We want the Fermi velocity of Co2RhRu (Cmmm) to equal 3.498 ×10⁵ m/s, within 0.005 ×10⁵ m/s. The setting we vary is the biaxial strain in the (001) plane. Each run is a PBEsol calculation in SIESTA 5.4.2. Only the following settings can be chosen for a run: -0.8, 0, +0.8 and +1.6 %.

We begin at 0 %. The first run gives 3.524 ×10⁵ m/s. We are too high. A single run cannot show the right direction. The second run, at +0.8 %, gives 3.496 ×10⁵ m/s. This is within the tolerance. So the search stops here.